This entry tracks the search for the strain along [010] under uniaxial stress that brings the volume per atom of La2Ga4NiPd (Amm2) to 19.985 Å³, within 0.009 Å³, using PBEsol calculations in VASP 6.6.1. We only have calculations at -1, -0.5, 0, +0.5 and +1 %, so those are the settings to choose from.

A first calculation at 0 % comes out at 19.943 Å³. The value so far is too low. Since stretching a crystal usually gives it more volume, the next setting to try is +0.5 %, which gives 19.989 Å³. Done: +0.5 % gives 19.989 Å³, which meets the target of 19.985 Å³. In all, the search needed two runs.